The question addressed here is which of 9 crystals of space group I-4m2 has a Debye temperature of 220.6 K, within 6.0 K. The Debye temperature is calculated with PBE in GPAW 26.7.0, one candidate at a time. The known mean atomic masses of the candidates are listed in the table below.

```
candidate   mean atomic mass (u)
Ga3SbP2                       65
Al3SbAs2                      59
ZnCd2Se3                      88
Si4GeSn                       51
MgCd2Te3                     105
Zn2HgSe2S                     87
AlIn2SbAs2                    88
Ga2InSb3                     103
Si2Ge3Sn                      65
```

Within crystals of space group I-4m2, earlier results show a lower Debye temperature mostly accompanying a higher mean atomic mass, which guides the selection.

For MgCd2Te3, the first candidate, the calculated Debye temperature is 167.1 K. The result lies below the target. Moving to a lower mean atomic mass, the next candidate is ZnCd2Se3, at 88 u, and it gives 205.3 K. A straight line through the last two results puts the target at a mean atomic mass of about 81 u. Of those left, Zn2HgSe2S comes nearest (87 u), and it gives 224.5 K. The search is complete, since this crystal meets the target, 220.6 K.